### Finding the share of Ge replaced by Sn that gives SiGe3 (R3m) a desired mean nearest-neighbour distance

Calculations with PBE in the unnamed plane-wave code are used to determine the share of Ge replaced by Sn at which SiGe3 (R3m) reaches a mean nearest-neighbour distance of 2.45 Å, allowing a deviation of 0.01 Å. Calculations are available only at 0, 33.3, 66.7, 83.3 and 100 %, so the answer can be given only in terms of these settings.

At 83.3 %, the initial run produces 2.67 Å. Since the result is too high and the direction of change is not yet known, a second run is carried out at 66.7 %, which yields 2.65 Å. Continuing in the same direction, since the last step did not go far enough, the next run at 33.3 % gives 2.48 Å. This is closer to the target but still short of it, and the search therefore continues in the same direction at 0 %, which yields 2.44 Å. This lies within the tolerance of the target, and the search therefore ends here.